For ZnSnO3 (R-3), which thickness of a film with (0001) faces gives a band gap of 1.49 eV? A result within 0.04 eV counts. We find out with PBE+D3(BJ) in CP2K. The structures used here come from an earlier relaxation with PBE. The calculations can be done at 4.8, 9.5, 14.3 and 19.1 Å. No other settings are available.

The first run, at 4.8 Å, gives 2.39 eV.

Since the first setting was at the end of the list and gave a value that is too high, the remaining settings all lie on one side. We take 14.3 Å. The result is 1.65 eV.

Right direction, not far enough. We continue to 19.1 Å and get 1.51 eV.

This is close enough to the target of 1.49 eV, and we stop after three runs.